Finding a crystal with a chosen band gap among crystals of four elements

Which of 14 crystals of four elements has a band gap of 3.9 eV, within 0.2 eV? To find out, the band gap was calculated for one candidate after another with PW91 in ABINIT 10.8.3. Before these calculations, the structures were relaxed using a different method, PBEsol. The following table lists the known mean atomic mass of each candidate.

| candidate | mean atomic mass (u) |
|---|---|
| BaSr2Sn3O9 (P4/mmm) | 54.2 |
| ScAlGaN3 (P3m1) | 30.6 |
| ZrTi2TaSi4 (Pm) | 60.0 |
| Ta2MnSnO8 (C2/m) | 55.3 |
| Na3CaLuSe4 (P-43m) | 66.7 |
| Mg2ZnCdSe4 (P3m1) | 67.8 |
| Al2Ga3InN6 (Cm) | 38.5 |
| ZrTiPb2O6 (I4mm) | 64.9 |
| CaMgC2O6 (R-3) | 18.4 |
| Li2BeSiO4 (Pc) | 14.4 |
| TaWCN (Pmm2) | 97.7 |
| NbSi2Ge2C (P3m1) | 51.1 |
| MgCdC2O6 (R-3) | 25.7 |
| CsTlGe2Cl6 (P4/mmm) | 69.5 |

For crystals of four elements, earlier results suggest that a higher mean atomic mass usually goes with a smaller band gap. This trend helped to decide which candidate to try next.

The search started with Li2BeSiO4, giving a band gap of 6.1 eV. The value is above the target, so the next candidate has a higher mean atomic mass. This is Al2Ga3InN6 (38.5 u), which gives 1.8 eV. A linear estimate based on the last two results suggests a mean atomic mass of about 26.7 u. Of the remaining crystals, MgCdC2O6 (25.7 u) lies nearest to this, and its result is 3.8 eV. This is close enough to 3.9 eV to meet the tolerance, so this crystal is the one that was wanted.